The strain along [010] under uniaxial stress that gives HfTiW2O8 (Pm) a chosen volume per atom

For HfTiW2O8 (Pm), the volume per atom depends on strain along [010] under uniaxial stress. The aim is a value of 11.22 Å³, within 0.01 Å³. The calculations are done with PBEsol in VASP. The settings at which a calculation may be performed are restricted to -3, -2, -1 and 0 %.

The first result is 11.28 Å³. It comes from the run at 0 %.
So far the result was too high. It is known that stretching a crystal usually gives it more volume. That pointed to −1 % as the next setting. The run gave 11.24 Å³.
Progress, but not enough. The next run goes further, to −2 %. The result is 11.19 Å³.
The available settings cannot reach 11.22 Å³. The target lies between the results of the neighbours −2 % and −1 %. Each result is outside the tolerance. The nearer one belongs to −1 %: 11.24 Å³. On a straight line, the target would be reached at about −1.4 %.